A target density of states near the Fermi level among crystals that contain tungsten

Among 10 crystals that contain tungsten, I looked for one with a density of states near the Fermi level of 0.42 states/eV per atom, within 0.03 states/eV per atom. I calculated the density of states near the Fermi level with PBE in Elk, one candidate at a time. I took the crystal structures as relaxed with r2SCAN and did not relax them again.

For all candidates the mean atomic mass was known beforehand, as listed here.

```
candidate       mean atomic mass (u)
TaWSi2 (R-3m)                 105.24
NbWSi3Ge (Cm)                  72.27
WN (wurtzite)                  98.92
TiTaWMo (Pmmn)                127.15
W2MoC3 (P-6m2)                 83.28
WAs (wurtzite)                129.38
WB (Cmcm)                      97.33
TiAl2W (Pmmm)                  71.42
Zr3WN4 (Pm-3m)                 64.19
AgW (Cmmm)                    145.86
```

I chose candidates using a trend from earlier results for crystals that contain tungsten. Within this group, a higher mean atomic mass is mostly accompanied by a higher density of states near the Fermi level. First I calculated W2MoC3 and got 0.18 states/eV per atom. Since the result was too low, the next candidate needed a higher mean atomic mass. I chose TaWSi2, with 105.24 u, and got 0.74 states/eV per atom. From a linear estimate through the last two results, the target lies near a mean atomic mass of 92.69 u. The closest remaining candidate is WB, at 97.33 u. It gave 0.40 states/eV per atom. With this result within the tolerance, the search is over after three runs, and this is the crystal I was after.